## ZrHf3 (Pmm2): the pressure required for a given lattice parameter a

The question was at which pressure the lattice parameter a of ZrHf3 (Pmm2) reaches 3.167 Å, within 0.001 Å. It was answered by calculations with PBEsol in Quantum ESPRESSO 7.5. Calculations are restricted to the settings 0, 0.5, 1 and 2 GPa, and no others can be run.

The first run, at 2 GPa, gave 3.153 Å.

The run so far gave a value that is too low, and pressure usually shortens the lattice parameters. This points towards 0.5 GPa, which was run next and gave 3.167 Å. This lies within the tolerance, and the search was stopped after two runs.